We look among 10 point defects in crystals that contain nitrogen for one with a change in volume per atom of 42.584 %, within 0.300 %. The change in volume per atom is calculated for one candidate at a time, with SevenNet-0 in SevenNet. The distance to the site's neighbours of the candidates, from earlier calculations, is listed below.

| candidate | crystal structure | defect | mean distance to neighbours (Å) |
|---|---|---|---|
| Li4HN | I4_1/a | O-doped, cell of 24 atoms | 2.06 |
| Hf3CN2 | P2/m | B-doped, cell of 24 atoms | 2.32 |
| MnN2O6 | Pa-3 | Cr-doped, cell of 36 atoms | 2.08 |
| Sc3In2N5 | R-3m | 6.67% C | 2.30 |
| HfWCN | P3m1 | 25% S | 2.44 |
| InN | rock salt | 25% Si | 2.70 |
| HfNbN2 | P-6m2 | O-doped, cell of 36 atoms | 2.29 |
| AlGaIn5N7 | R3m | As-doped, cell of 42 atoms | 2.56 |
| ZrN | rock salt | 6.25% C | 2.30 |
| Ti2N | I4_1/amd | Zr-doped, cell of 30 atoms | 2.19 |

The choice follows a trend from earlier results for point defects in crystals that contain nitrogen: where the distance to the site's neighbours is larger, the change in volume per atom is mostly larger.

The first candidate is HfWCN with 25% S. Its change in volume per atom comes out at 5.867 %. Below the target, the search moves to a larger distance to the site's neighbours and takes InN with 25% Si (2.70 Å). This gives 42.499 %. This is the crystal sought. In total, two runs were made.